Goal: a volume per atom of 17.614 Å³ ± 0.006 Å³ for Nb (bcc), by varying the share of Nb replaced by Ta. Calculations: PBEsol, CP2K. The search is restricted to the settings 0, 25, 50, 75 and 100 %.

The first run, at 75 %, gives 17.663 Å³. Too high, and one run shows no direction, so a second run follows at 100 %: 17.687 Å³. The last two runs, joined by a straight line, point to about 24 %. At 25 %, the closest available, the result is 17.611 Å³. The result is close enough to 17.614 Å³, so the search is complete after three runs.

The runs are listed below in the order in which they were made.

```
share replaced (%)  volume per atom (Å³)
75                                17.663
100                               17.687
25                                17.611
```